Out of 10 crystals that contain indium, I looked for one with a band gap of 1.8 eV, within 0.1 eV. Each candidate was calculated in turn using PBE+D3 in CP2K 2026.2. The crystal structures had already been relaxed with LDA before these calculations were done. For each candidate, the known mean atomic mass is shown in the table below.

```
candidate     structure  mean atomic mass (u)
AlGa6InAs6P2         Cm                    67
AlInO3              R3c                    38
AlGaIn2P4          Pmm2                    56
In2SbP             P3m1                    96
MgGaInO4            R3m                    39
Ga2InSbAs2         P3m1                    88
AlGaIn2As4         Pmm2                    78
AlGaIn2O6            R3                    42
GaInO3              R32                    47
AlInO3              R32                    38
```

For crystals that contain indium, earlier results suggest that a higher mean atomic mass usually goes with a smaller band gap. This trend helped to decide which candidate to try next.

1. I began with AlInO3 (R32), which gives 2.7 eV.
2. As this is too high, a crystal with a higher mean atomic mass was needed, and AlGaIn2P4, at 56 u, gives 1.5 eV.
3. A linear estimate based on the last two results suggests a mean atomic mass of about 52 u. Of the remaining crystals, GaInO3 (47 u) lies nearest to this, and its result is 1.9 eV.

This is close enough to 1.8 eV to meet the tolerance, so this crystal is the one that was wanted.